# A screen of films that contain strontium by ionisation energy

We look for a crystal with an ionisation energy of 2.570 eV, allowing 0.100 eV, among 9 films that contain strontium. One candidate at a time is calculated with r2SCAN in VASP. Values of the band gap for all candidates, known from earlier calculations, are given here.

| candidate | crystal structure | film | band gap (eV) |
|---|---|---|---|
| SrCaSb(100) | I4/mmm | 9.7 Å | 0.2 |
| Sr2MgWO6(100) | I4/m | 8.2 Å | 2.1 |
| SrB6(311) | Pm-3m | 5.0 Å | 0.2 |
| Sr2HfSiO6(110) | Fm-3m | 5.5 Å | 2.0 |
| SrCuSb(11-20) | P6_3/mmc | 6.7 Å | 0.6 |
| SrHBr(100) | P4/nmm | 8.4 Å | 4.5 |
| BaSrF4(100) | P4/nmm | 6.3 Å | 6.0 |
| BaSrCa2Sb2O(100) | I4mm | 9.6 Å | 0.6 |
| SrHfO3(001) | Pnma | 8.6 Å | 4.0 |

For films that contain strontium, previous results suggest a simple guide: where the band gap is larger, the ionisation energy is mostly higher as well. The candidates are picked with this in mind. First calculated is SrHBr(100), and the result is 5.642 eV. Because this is too high, we try SrCaSb(100), which has a smaller band gap (0.2 eV), and obtain 2.624 eV. This crystal meets the target of 2.570 eV, and the search stops after two runs.